At which strain along [1-100] under uniaxial stress does the maximum zone-centre phonon frequency without LO shift of SiC (P-6m2) come to 1012 cm⁻¹, within 3 cm⁻¹? We answer this with calculations using r2SCAN+rVV10 in VASP 6.6.1. The setup permits runs at -2, -1, 0, +1 and +2 %. No intermediate or further settings enter the calculation.

Starting at 0 %, we find 1025 cm⁻¹. Too high. A single run gives no direction, so we add a run at +2 %, which yields 1000 cm⁻¹. A straight line through the last two runs reaches the target at about +1.0 %. The nearest available setting is +1 %, and it gives 1012 cm⁻¹. That meets the tolerance, so no further run is needed.